This section asks which pressure gives SnSiO4 (Pmma) a lattice parameter a of 5.50 Å, within 0.01 Å, and answers it with PBE calculations in VASP 6.6.1. Calculations can be done at 0, 1.5, 3, 4.5 and 6 GPa and at no other setting.

The search begins at 0 GPa, with a result of 5.58 Å. It is known that pressure usually shortens the lattice parameters. With the current value too high, the search continues at 1.5 GPa, which yields 5.54 Å. The last two runs, joined by a straight line, point to about 3.0 GPa. At 3 GPa, the nearest setting available, the result is 5.50 Å. This agrees with 5.50 Å to within the tolerance, and the search is complete.